### Screening sheets that contain aluminium for a target in-plane Young's modulus

This search aimed to find, among 11 sheets that contain aluminium, one whose in-plane Young's modulus came within 3.00 N/m of 80.50 N/m. Each candidate was calculated in turn with PET-OMat-S using UPET.

For each candidate, the mean nearest-neighbour distance from earlier calculations is collected in the table below.

```
candidate	mean nearest-neighbour distance (Å)
AlN	1.80
AlBP2	1.97
Li3AlGa2S6	2.34
AlBSb2	2.28
AlBAs2	2.07
Al2TeSe	2.57
AlS	2.33
AlGaSeS	2.39
AlB3N4	1.50
AlSe	2.48
AlGa5Se3S3	2.41
```

For sheets that contain aluminium, a larger mean nearest-neighbour distance had mostly coincided with a lower in-plane Young's modulus in earlier results, so candidates were selected with this in mind.

Starting with AlSe, the in-plane Young's modulus was found to be 30.44 N/m. As the result lay below the target, AlBAs2 was taken next for its smaller mean nearest-neighbour distance of 2.07 Å, and it gave 66.03 N/m. A straight line through the last two results gave about 1.90 Å for the mean nearest-neighbour distance at the target. The candidate left closest to this was AlBP2, at 1.97 Å, and it gave 79.49 N/m. It was thus the crystal the search had aimed at, and no further candidates were examined.